At what biaxial strain in the (0001) plane is the minimum direct gap of Bi2Te3 (R-3m) equal to 0.27 eV, within 0.01 eV? PBE+D3(BJ) calculations in GPAW 26.7.0 give the answer. The search is limited to -1.6, -0.8, 0 and +0.8 %, as runs at other settings are not possible.

First run: 0 %, result 0.22 eV. The result is too low, and a single run cannot tell which way to move. At −1.6 % it is 0.31 eV.

A straight line through the last two runs reaches the target at about −0.89 %. The nearest available setting is −0.8 %, which gives 0.27 eV. That result is close enough to 0.27 eV. The search stops after three runs.